Which thickness of a film with (110) faces puts the band gap of Mg2ZnCdO4 (P4mm) at 1.445 eV, allowing 0.020 eV either way? Runs with PBE in SIESTA provide the answer. Before these calculations, the structures had already been relaxed with PBEsol. The calculations could be run only at 4.4, 6.6, 8.8 and 11 Å.

The search begins at 8.8 Å, which gives 1.345 eV. The result lies below the target. A second run, at 11 Å, is needed to find the direction. It yields 1.175 eV. The change went the wrong way. The next run reverses course to 4.4 Å. It returns 1.618 eV. The target lies between the results at 4.4 Å and 8.8 Å. So the next run is at 6.6 Å, between the two. It gives 1.440 eV. This meets the target closely enough, and the search ends.